The uniaxial stress of Na2MoO4 (spinel) depends on the strain along [001] under uniaxial stress. Runs with PBEsol in the unnamed code are used to find where it comes to 0.639 GPa, within 0.080 GPa. Runs can only be done at -1, -0.5, +0.5 and +1 %. Nothing in between is available.

At +1 %, the first calculation yields 0.817 GPa. The value so far is too high. Since more stretching needs more tensile stress, the next run moves to +0.5 %, which gives 0.422 GPa. The target lies between the results for +0.5 % and +1 %, two neighbouring settings, but neither result is within the tolerance. The closest is +1 %, with 0.817 GPa. A straight line between the two results reaches 0.639 GPa at about +0.77 %.